This section searches 10 crystals of space group I4_1/amd for one whose band gap is 1.914 eV, within 0.100 eV. Each candidate is calculated separately with PBE in FLEUR. Structural relaxation preceded these calculations and was performed with PBEsol.

The following table gives the known mean atomic mass of every candidate.

```
candidate  mean atomic mass (u)
ZrHfN2                       74
YInN2                        58
SiO2                         20
TiAg                         78
MgZnO2                       30
Ta2N                        125
V2ZnO4                       33
NaLaS2                       57
NbRuN2                       55
GeO2                         35
```

Among crystals of space group I4_1/amd, earlier calculations indicate that those with a higher mean atomic mass generally have a smaller band gap, and the selection was made on this basis.

Ta2N is calculated first and gives 0.000 eV. The result lies below the target, so ZrHfN2, whose mean atomic mass is lower at 74 u, is calculated next. It yields 0.000 eV. To raise the result, a candidate with a lower mean atomic mass is selected: V2ZnO4 (33 u), giving 0.000 eV. Since the result is too low, SiO2 is chosen next for its lower mean atomic mass of 20 u. Its calculated value is 6.096 eV. A straight line through the last two results puts the target at a mean atomic mass of about 29 u. Of the remaining candidates, MgZnO2 comes nearest, with 30 u, and gives 1.977 eV. Its value lies within the tolerance, and it is thus the crystal sought.